**Reaching a target band gap for CdCN2 (R-3m) by varying the pressure**

This section asks which pressure gives CdCN2 (R-3m) a band gap of 3.65 eV, within 0.04 eV. Each run is an mBJ calculation in VASP. All calculations start from structures that had already been relaxed with PBEsol. Runs can be carried out at 0, 5, 10 and 20 GPa but not in between or beyond these settings.

The search begins at 20 GPa, with a result of 3.57 eV. With the first run already at an end of the range and its value too low, there was just one direction left to go. Moving that way to 5 GPa gave 3.85 eV.

The target is now enclosed by the results at 5 GPa and 20 GPa. Trying 10 GPa, which lies between them, gives 3.76 eV. The target of 3.65 eV falls in the gap between two neighbouring settings, 10 GPa and 20 GPa. Since neither result is within the tolerance, there is no setting to report. The best available is 20 GPa, which gives 3.57 eV, and a linear estimate between the two places the target at about 15.8 GPa.

Here are all of the runs from this part, in the order in which they were made.

```
pressure (GPa)  band gap (eV)
20                       3.57
5                        3.85
10                       3.76
```